Using PBEsol in Quantum ESPRESSO 7.5, we go through 16 films with (11-20) faces one by one, looking for an ionisation energy of 4.67 eV within 0.06 eV.

The table below lists the band gap for each candidate, taken from earlier calculations.

```
candidate          crystal structure                    film  band gap (eV)
MgZnHgS3(11-20)                 P3m1                   6.0 Å           1.94
LaYS3(11-20)                    P3m1                   9.0 Å           2.16
AuAsTe2(11-20)                  P3m1                   7.0 Å           0.15
ZnCd4Te5(11-20)                  R3m                   6.8 Å           1.54
GaInO3(11-20)                    R3c                   7.9 Å           1.45
MgSiN2(11-20)                    R3m                   4.6 Å           1.30
YAlO3(11-20)                    P3m1                   5.0 Å           3.48
MgCd3Se3S(11-20)                 R3m                  10.6 Å           1.54
Zn2Cd2TeS3(11-20)                  –  8 Å, Te at the surface           2.14
MgCd2O3(11-20)                  P3m1                   6.9 Å           1.09
Cd2PCl(11-20)                   P3m1                   6.5 Å           1.17
KNaI2(11-20)                    R-3m                   7.1 Å           3.22
In2SbN(11-20)                    R3m                   3.9 Å           0.96
MgZn2CdS4(11-20)                 R3m                   9.8 Å           2.25
ZnCdO2(11-20)                    R3m                   6.7 Å           0.88
AlAuO2(11-20)                   R-3m                   8.7 Å           0.68
```

Earlier results for films with (11-20) faces show that those with a larger band gap mostly have a higher ionisation energy, which helps choose where to look next. The search begins with LaYS3(11-20). Its ionisation energy is 4.89 eV. The value lies above the target, and MgZnHgS3(11-20), whose band gap of 1.94 eV is smaller, is tried next. The result is 5.93 eV. The result for MgZnHgS3(11-20) moved away from the target, against the rule of thumb, so the band gap is clearly not all that counts. We carry on with the search. Being too high, this points towards a smaller band gap. The candidate AuAsTe2(11-20), with a band gap of 0.15 eV, gives 4.64 eV. That matches the target of 4.67 eV, and the search ends after three runs.